# Finding the biaxial strain in the (0001) plane at which Ga2SeS (P3m1) reaches a target minimum direct gap

Finding the biaxial strain in the (0001) plane at which the minimum direct gap of Ga2SeS (P3m1) is 2.11 eV, within 0.08 eV, took several HSE06@PBE calculations in GPAW, which I describe below. The geometries come from an earlier relaxation with PBE+D3(BJ), not from these calculations. I should add that I can only run the calculations at -4.5, -3, -1.5 and 0 % and at nothing in between.

The first run, at 0 %, gave 1.89 eV. Because the run at the end of the range already gave too low a value, the remaining candidates all lay on one side of it. Of those, -3 % was next, and it gave 2.67 eV. A straight line through the last two runs reaches the target at about -0.8 %, and the nearest setting available is -1.5 %, which gave 2.27 eV. No setting reached the target in the end. -1.5 % and 0 % are neighbours among the available settings, and 2.11 eV lies between their results, yet neither result falls within the tolerance. The closer of the two is -1.5 %, with 2.27 eV, and a straight line between them reaches the target at about -0.9 %.

The runs I mentioned are gathered in the following table, in the same order as I ran them.

| strain (%) | minimum direct gap (eV) |
|---|---|
| 0 | 1.89 |
| -3 | 2.67 |
| -1.5 | 2.27 |